Among crystals of four elements, one with the right band gap

Among 13 crystals of four elements, we look for one whose band gap is 0.57 eV, give or take 0.08 eV, using PBEsol+D3 in SIESTA to calculate one candidate after another. Earlier calculations give the formation energy of each candidate, as listed below.

```
candidate,formation energy (eV/atom)
ZnCd3SeS3 (R3m),-0.718
Rb2KAlF6 (Fm-3m),-3.362
Mg3Zn2CdO6 (Cm),-2.048
Mg2HgTe2Se (I-4m2),-0.673
Cd5TeSe2S2 (I-4m2),-0.519
GaAuTeSe (I2_12_12_1),-0.112
AlIn4BiP4 (Cm),-0.160
Al3InHg2Te8 (C2),-0.320
Na3LuCdSe4 (P-43m),-0.936
In6SbAs3P2 (Cm),-0.167
GaInSbP (Ima2),-0.123
Ga6Sb2AsP3 (P1),-0.262
Li2CdSnS4 (I-42m),-0.977
```

The search is guided by earlier results for crystals of four elements, in which a higher formation energy usually came with a smaller band gap. The search starts with GaAuTeSe, whose band gap turns out to be 0.00 eV. That is too low, so the next candidate should have a lower formation energy: Al3InHg2Te8, at −0.320 eV/atom. It gives 0.92 eV. A linear estimate from the last two results points to a formation energy near −0.241 eV/atom. The closest remaining candidate is Ga6Sb2AsP3, with −0.262 eV/atom, and its result is 0.54 eV. This crystal meets the target, and the search stops here.